Using GFN1-xTB in tblite, I search for the biaxial strain in the (001) plane at which the minimum direct gap of InB3N4 (P-43m) equals 3.68 eV, within 0.01 eV. I can only run the calculation at the following settings: -0.75, 0, +0.75 and +1.5 %.

My first run is at 0 %. The result is 3.89 eV. Since the result lies above the target and one run says nothing about the direction, I add a run at +1.5 %, which gives 3.68 eV. That meets the tolerance, and the search is complete.